For Ni3Sn4 (C2/m), we search for the pressure that brings the lattice parameter b to 4.077 Å, allowing a deviation of 0.004 Å. All runs use PBE in VASP. Only the following settings are available for runs: 0, 1.5, 3 and 6 GPa.

A first calculation at 0 GPa yields 4.099 Å. The value so far is too high. Since pressure usually shortens the lattice parameters, the next setting should be 1.5 GPa. The run at 1.5 GPa gives 4.079 Å. Since this is within the tolerance, the search is finished after two runs.